Finding the biaxial strain in the (0001) plane that gives PtSnSeS3 (P3m1) a chosen band gap

The question here is which biaxial strain in the (0001) plane brings the band gap of PtSnSeS3 (P3m1) to 0.504 eV within 0.009 eV. It is answered with PBE+D3(BJ) calculations in GPAW. At settings other than -0.8, 0, +0.8 and +1.6 %, no runs could be done.

The search begins at +1.6 %, and the result there is 0.441 eV. With the first run at the limit of the range and its value too low, only the settings on the far side were left to try. 0 % came next and gave 0.561 eV.

A straight line through the last two runs reaches the target at about +0.76 %. The nearest available setting is +0.8 %, which gives 0.498 eV. The difference from the target is within the tolerance, and the search was complete after three runs.